Using the unnamed code with r2SCAN+D3(BJ), runs at several settings were made to find the biaxial strain in the (10-10) plane at which the density of SnS2 (CdI2 type) is 4.346 g/cm³, within 0.010 g/cm³. Only the settings -1.6, -0.8, 0, +0.8 and +1.6 % were available for the runs.

At 0 %, the first calculation gives 4.397 g/cm³. It is known that stretching a crystal usually lowers its density. As the current value was too high, this pointed towards +1.6 %, and that run returned 4.283 g/cm³. According to a straight line through the last two points, the target lies at about +0.72 %. The nearest setting that can be used is +0.8 %, which gives 4.340 g/cm³. This meets the target of 4.346 g/cm³ within the tolerance, which brought the search to an end.

For reference, every run from this search is collected in the following table, in the order they were made.

| strain (%) | density (g/cm³) |
|---|---|
| 0 | 4.397 |
| 1.6 | 4.283 |
| 0.8 | 4.340 |